A minimum direct gap of 2.117 eV, with a tolerance of 0.050 eV, is to be found among 12 single layers. Each candidate is calculated separately with revPBE in SIESTA 5.4.2.

For each candidate, mean nearest-neighbour distance is already known from earlier calculations and is listed here:

| candidate | mean nearest-neighbour distance (Å) |
|---|---|
| ZrSnS4 | 2.60 |
| SbBrO | 2.53 |
| MoTe2 | 2.77 |
| ZrNCl | 2.37 |
| WO2 | 2.06 |
| PtO2 | 2.06 |
| ZrIN | 2.47 |
| V2O5 | 1.71 |
| ZrBrN | 2.42 |
| MoO2 | 2.05 |
| V2Sn3O8 | 1.85 |
| MoSe2 | 2.58 |

Earlier results for single layers indicate that those with a larger mean nearest-neighbour distance mostly have a smaller minimum direct gap, and the choice was guided by this.

The first candidate is ZrIN, for which a minimum direct gap of 1.806 eV is obtained. As the result is below the target, ZrNCl was chosen next for its smaller mean nearest-neighbour distance (2.37 Å). This gives 2.083 eV. The search therefore stops here, since this is the crystal that was sought.